Search among crystals that contain silicon for a given Debye temperature

Which of 12 crystals that contain silicon has a Debye temperature of 652.85 K within 20.00 K is determined by PET-OMat-S calculations in UPET, one candidate at a time. Known values of the mean atomic mass for the candidates:

<table>
<tr><th>candidate</th><th>mean atomic mass (u)</th></tr>
<tr><td>ZrNiPt2Si4 (Pm)</td><td>81.55</td></tr>
<tr><td>BaSi2 (P-3m1)</td><td>64.50</td></tr>
<tr><td>Ti3CoNi4Si4 (Pm)</td><td>45.80</td></tr>
<tr><td>W6Si2Ge (P-62m)</td><td>136.87</td></tr>
<tr><td>BeAl2SiAs4 (I-42m)</td><td>48.84</td></tr>
<tr><td>VCoSi (half-Heusler)</td><td>45.99</td></tr>
<tr><td>TiNbSi4 (F222)</td><td>42.19</td></tr>
<tr><td>NiIrSi (P-62m)</td><td>93.00</td></tr>
<tr><td>ZrSi4GeN8 (I-4)</td><td>27.73</td></tr>
<tr><td>Li18Si3Ge5 (P3m1)</td><td>22.01</td></tr>
<tr><td>ZrV3Si4 (Pm)</td><td>44.55</td></tr>
<tr><td>ZrNiSi4 (R-3m)</td><td>43.71</td></tr>
</table>

For crystals that contain silicon, earlier results show that a higher mean atomic mass mostly goes with a lower Debye temperature, and the choice of candidates follows this.

1. First, VCoSi is calculated: 572.20 K.
2. The result is too low. Next is ZrSi4GeN8, whose mean atomic mass is lower (27.73 u), giving 648.48 K.

This lies within tolerance, so this crystal is the one sought.